Selecting among point defects in crystals that contain selenium by change in volume per atom

Among 12 point defects in crystals that contain selenium, the task is to find one with a change in volume per atom of 1.6 %, within 0.1 %. The change in volume per atom is calculated with PBEsol in the unnamed code, one candidate at a time. Previous calculations provide the distance to the site's neighbours for all candidates, summarised here.

```
candidate,crystal structure,defect,mean distance to neighbours (Å)
Zn5Te4Se,R3m,"Au-doped, cell of 40 atoms",2.672
Cu3PSe4,Pmn2_1,"Sn-doped, cell of 32 atoms",2.550
ScInSe2,R3m,"Br-doped, cell of 28 atoms",2.765
Ga4GeSb2Se,I-42m,"S-doped, cell of 40 atoms",2.483
Zn6TeSe3S2,P2,"N-doped, cell of 24 atoms",1.968
CuPSe,Pnma,"Zn-doped, cell of 24 atoms",2.419
MnCdSe2,Cm,"P-doped, cell of 32 atoms",2.431
PbSe2,I4/mcm,"S-doped, cell of 24 atoms",2.251
CdAg2SnSe2S2,Fmm2,25% Zn,2.413
AlCuSe2,I-42d,"Sn-doped, cell of 32 atoms",2.587
BeCd3Se2S2,Cmm2,"In-doped, cell of 32 atoms",2.607
ZnCdHg4Se6,Cm,4.17% P,2.417
```

For point defects in crystals that contain selenium, earlier results indicate that the change in volume per atom is mostly larger where the distance to the site's neighbours is larger. The choice of candidates follows this trend.

The first candidate is In-doped BeCd3Se2S2, and its change in volume per atom comes out at 4.3 %. This is too high, so the next candidate has a smaller distance to the site's neighbours: CdAg2SnSe2S2 with 25% Zn, whose distance to the site's neighbours is 2.413 Å. It gives −0.4 %. A linear estimate from the last two results places the target near a distance to the site's neighbours of 2.496 Å. The closest remaining candidate is S-doped Ga4GeSb2Se (2.483 Å), which gives −1.0 %. Contrary to the rule of thumb, S-doped Ga4GeSb2Se moved the result further from the target. This shows that the distance to the site's neighbours is not all that matters. We continue. Since the value is too low, the next choice is Sn-doped AlCuSe2, with a larger distance to the site's neighbours of 2.587 Å. The result is 1.6 %. The result lies within the tolerance, which makes this the crystal the search set out to find.